A search among crystals of two elements for a given volume per atom

The following question is considered: which of 15 crystals of two elements has a volume per atom of 15.00 Å³, within 1.00 Å³? The volume per atom is obtained with HSE06 in VASP 6.6.1, one candidate after another.

The table below lists the known mean atomic mass of each candidate.

| candidate | structure | mean atomic mass (u) |
|---|---|---|
| HgTe | P6_422 | 164.1 |
| PbTe | rock salt | 167.4 |
| BaSe | CsCl type | 108.2 |
| Pd3Sn | Fm-3m | 109.5 |
| BaPb2 | CdI2 type | 183.9 |
| ZrO2 | rutile | 41.1 |
| AlN | wurtzite | 20.5 |
| Zn3P2 | P4_2/nmc | 51.6 |
| SnS2 | I-42d | 60.9 |
| AlPt3 | Cu3Au type | 153.1 |
| NbSi2 | I4/mmm | 49.7 |
| CaSe | CsCl type | 59.5 |
| CeO2 | fluorite | 57.4 |
| BeO | wurtzite | 12.5 |
| SnO2 | P1 | 50.2 |

The selection makes use of the observation, from earlier results for crystals of two elements, that a higher mean atomic mass is mostly accompanied by a larger volume per atom. The calculation is first performed for HgTe, yielding a volume per atom of 31.57 Å³. Since the value exceeds the target, a candidate with a lower mean atomic mass is chosen, namely CaSe (59.5 u). The calculation yields 24.05 Å³. To lower the result, a crystal with a lower mean atomic mass is required, and BeO, with 12.5 u, is selected. It gives 6.82 Å³. A straight line through the last two points meets the target at a mean atomic mass of about 34.8 u. The candidate nearest to this among those left is ZrO2 (41.1 u), which gives 12.77 Å³. If the last two results are joined by a straight line, the target corresponds to a mean atomic mass of about 51.8 u. Among the remaining crystals, Zn3P2, at 51.6 u, lies nearest. It yields 18.65 Å³. A straight line through the last two results places the target at a mean atomic mass of about 45.1 u. Of the candidates left, NbSi2 comes nearest, with 49.7 u, and it gives 14.47 Å³. The result lies within the tolerance of the target, so this is the crystal that was looked for, and the search is concluded after six runs.